Matching a target minimum direct gap within films with (100) faces that contain oxygen

I want to find which of 14 films with (100) faces that contain oxygen has a minimum direct gap of 4.264 eV, within 0.100 eV. I calculate the minimum direct gap one candidate at a time with PBEsol in VASP.

From earlier calculations I already have the mean nearest-neighbour distance for every candidate, listed below.

| candidate | crystal structure | film | mean nearest-neighbour distance (Å) |
|---|---|---|---|
| ZrHfO4(100) | Cmmm | 10.2 Å | 2.014 |
| MgAs2O6(100) | P4_2/mnm | 4.5 Å | 1.779 |
| SiGeO4(100) | P2_1 | 4.4 Å | 1.652 |
| HfCdAs2O8(100) | I-4m2 | 6.9 Å | 1.792 |
| YNbO4(100) | P2_1 | 5.1 Å | 1.968 |
| Mg3Zn2O5(100) | C2/m | 13.0 Å | 2.016 |
| Ga2O3(100) | C2/m | 6.0 Å | 1.866 |
| TaAlO4(100) | C2/m | 5.8 Å | 1.841 |
| YTaO4(100) | P2_1 | 5.1 Å | 1.969 |
| AlGaO3(100) | C2/m | 11.8 Å | 1.810 |
| HfTiO4(100) | Pmn2_1 | 5.8 Å | 1.834 |
| Zn2GeSn2O8(100) | C2/m | 10.4 Å | 1.939 |
| Ti4SeO7(100) | – | 12 Å, Se at the surface | 1.882 |
| BaSrTiSnO6(100) | I-4 | 8.5 Å | 2.050 |

The choice is guided by earlier results for films with (100) faces that contain oxygen, where a larger mean nearest-neighbour distance has mostly come with a smaller minimum direct gap.

I start with MgAs2O6(100), which gives 2.527 eV.

Too low, so I move to a smaller mean nearest-neighbour distance and pick SiGeO4(100) (1.652 Å). The result is 4.319 eV.

I stopped here, since this crystal fits the target of 4.264 eV.